This page records a search for the biaxial strain in the (100) plane that brings the density of AlGaInBiSb4 (Aem2) to 5.409 g/cm³ (tolerance 0.005 g/cm³), using PET-OMat-S as implemented in UPET 0.3.1. Runs can be carried out at -3, -2, -1 and 0 % and at no other settings.

The search begins at -3 %, where the result is 5.434 g/cm³. The result up to this point is too high. Given that stretching a crystal usually lowers its density, the setting -2 % is taken next, and it gives 5.409 g/cm³. This agrees with the target of 5.409 g/cm³ within the tolerance, and the search ends after two runs.